### Screening crystals of space group Cm by longitudinal speed of sound

Using SevenNet-0 in SevenNet 0.13.0, I calculated the longitudinal speed of sound for one candidate at a time, to find which of 13 crystals of space group Cm reaches 3.759 km/s within 0.100 km/s. The table below lists the mean atomic mass of each candidate, which was known beforehand:

| candidate | mean atomic mass (u) |
|---|---|
| CaMg2CdTe4 | 88.94 |
| Al4As3P | 45.46 |
| AlB5Sb6 | 67.63 |
| Sc2SiGeO7 | 27.51 |
| AlIn5Sb6 | 110.97 |
| MgZnCdO3 | 41.68 |
| Sc2Ge2Te5 | 97.02 |
| CaMg2ZnCd2O6 | 39.57 |
| AlIn3Sb2P2 | 84.61 |
| Mg2ZnCd2O5 | 41.88 |
| Na3Y3Se5S | 63.55 |
| In3SbAs2 | 102.68 |
| MnFe2CoB2 | 41.20 |

The search was guided by a trend seen in earlier results for crystals of space group Cm, namely that a higher mean atomic mass mostly comes with a lower longitudinal speed of sound.

The search began with CaMg2CdTe4, which gave 3.447 km/s.

That is too low, so I took a crystal with a lower mean atomic mass next: AlB5Sb6, with a mean atomic mass of 67.63 u. It gave 4.979 km/s.

From a linear estimate through the last two results, a mean atomic mass of about 84.60 u would be needed. The nearest candidate left was AlIn3Sb2P2, at 84.61 u, giving 3.785 km/s.

That result identifies the crystal I was looking for, and no further candidates were examined.